# Looking through films that contain aluminium for a given minimum direct gap

Of 8 films that contain aluminium, I want the one whose minimum direct gap is 1.986 eV, within 0.080 eV. Calculations with PBE in CP2K are done for one candidate at a time.

The following table shows the mean nearest-neighbour distance of the candidates, as obtained in earlier calculations.

```
candidate         crystal structure                     film  mean nearest-neighbour distance (Å)
Al2GaAs2P(11-20)               P3m1                    7.9 Å                                 2.41
AlGaO3(100)                       –  12 Å, Al at the surface                                 1.86
SrAl2Si2(11-20)                   –   8 Å, Sr at the surface                                 2.60
AlSb(110)               zinc blende                   13.2 Å                                 2.69
AlAs(110)               zinc blende                   12.2 Å                                 2.47
Al2Ge2O7(001)                  C2/c                    4.6 Å                                 1.71
Al2GaP2N(100)                 I-4m2                    3.7 Å                                 2.08
Al2O3(0001)                    R-3c                   13.0 Å                                 1.83
```

Among films that contain aluminium, the mean nearest-neighbour distance and the minimum direct gap have mostly moved in opposite directions in earlier results: where the mean nearest-neighbour distance is larger, the minimum direct gap is usually smaller. The search uses this as a guide.

I start with Al2GaAs2P(11-20), which gives 1.494 eV.

The value falls short, so I move to Al2GaP2N(100), where the mean nearest-neighbour distance is smaller (2.08 Å). It gives 1.546 eV.

Too low, so I pick AlGaO3(100), whose mean nearest-neighbour distance is smaller at 1.86 Å. Its result is 2.940 eV.

Summary after three runs: the search found no crystal. With 1.986 eV as the target, the search rule and the results in hand place the wanted mean nearest-neighbour distance between 1.86 Å and 2.08 Å, and no remaining candidate has a value there. The closest result was 1.546 eV, for Al2GaP2N(100).